**What strain along [100] under uniaxial stress gives TiMo5 (P4/mmm) the uniaxial stress we want?**

We want the strain along [100] under uniaxial stress at which TiMo5 (P4/mmm) has a uniaxial stress of 6.0 GPa, to within 0.6 GPa, and we find it with PBE calculations in VASP. The choice is limited to the settings that can actually be calculated, namely -2, -1, +1 and +2 %.

The search opens at -2 %, with a result of -6.8 GPa.

Physics gives a clear hint here, since more stretching needs more tensile stress. As the value so far is too low, the next step is -1 %, which yields -3.2 GPa.

A linear estimate from the last two runs points to about +1.6 %. The nearest setting we can use is +2 %, and it gives 6.0 GPa.

This is close enough to the target of 6.0 GPa, and the search stops.